This section shows how the share of Ga replaced by Al needed for a volume per atom of 12.719 Å³ in GaInCu2O4 (P-3m1) can be found by calculation. We accept a deviation of 0.030 Å³ and use MACE-MPA-0 in MACE 0.3.16. The available settings are limited to 0, 33.3, 66.7 and 100 %, and the answer must be sought among these.

Our starting point is 100 %, which gives 12.270 Å³. With the first run at an end of the range and its result too low, the remaining candidates lie on one side. 66.7 % is run next and gives 12.499 Å³.

A straight line through the last two results reaches the target at about 35 %. The nearest available setting is 33.3 %, which gives 12.724 Å³. This lies within the tolerance, and we stop the search at this point.